### Screening crystals of space group Pm for their maximum zone-centre phonon frequency without LO shift

Using PET-OMat-S in UPET, we calculate the maximum zone-centre phonon frequency without LO shift of 14 crystals of space group Pm one by one until a value of 375.88 cm⁻¹, within 20.00 cm⁻¹, is found. For each candidate, the mean nearest-neighbour distance is already known from earlier calculations, and we list it below.

| candidate | mean nearest-neighbour distance (Å) |
|---|---|
| Mg2ZnCdTe4 | 2.756 |
| TiCo4Ni3Si4 | 2.328 |
| CoPtSi2 | 2.328 |
| Co4Si3Ge | 2.295 |
| Al2Ga4P3N3 | 2.069 |
| Co2Pt2Si3Ge | 2.328 |
| Pt4Si3Ge | 2.443 |
| Ni3MoSi2Ge2 | 2.384 |
| CrMo3CN3 | 2.124 |
| MnFe9PdPt | 2.479 |
| Al4SeS3 | 2.337 |
| Ni5Ir3Si6Ge2 | 2.349 |
| Sc5Al3N8 | 2.136 |
| HfSn2N4 | 2.054 |

The search is guided by a trend seen in earlier results for crystals of space group Pm, namely that those with a larger mean nearest-neighbour distance mostly have a lower maximum zone-centre phonon frequency without LO shift.

1. The search opens with Co4Si3Ge, which gives 401.57 cm⁻¹.
2. Too high. Following the rule of thumb, we move to a larger mean nearest-neighbour distance and calculate TiCo4Ni3Si4 (2.328 Å), which gives 458.23 cm⁻¹.
3. With TiCo4Ni3Si4 the value moves away from the target, which shows that the mean nearest-neighbour distance is not the only factor. We carry on with the search. To bring the value down, the next candidate is Pt4Si3Ge, with a larger mean nearest-neighbour distance, namely 2.443 Å. Its result is 392.14 cm⁻¹.

This crystal therefore meets the target of 375.88 cm⁻¹ within the tolerance, and the search ends after three runs.